Using rev-vdW-DF2 in VASP 6.6.1, we look for the biaxial strain in the (100) plane that brings the density of BiI (C2/m) to 6.812 g/cm³, within 0.006 g/cm³. Runs are available at -0.5, 0, +0.5 and +1 % and at no other setting, so the answer must be one of these.

We start with 0 % and obtain 6.888 g/cm³. So far the result is too high. We know that stretching a crystal usually lowers its density. This points us to +0.5 %, and the run there gives 6.848 g/cm³.

The last two runs, joined by a straight line, put the target at about +0.95 %. We take +1 % as the nearest setting and find 6.808 g/cm³. With this value inside the tolerance, the search is complete after three runs.

For reference, the table sets out all the runs so far, from first to last.

```
strain (%)  density (g/cm³)
0                     6.888
0.5                   6.848
1                     6.808
```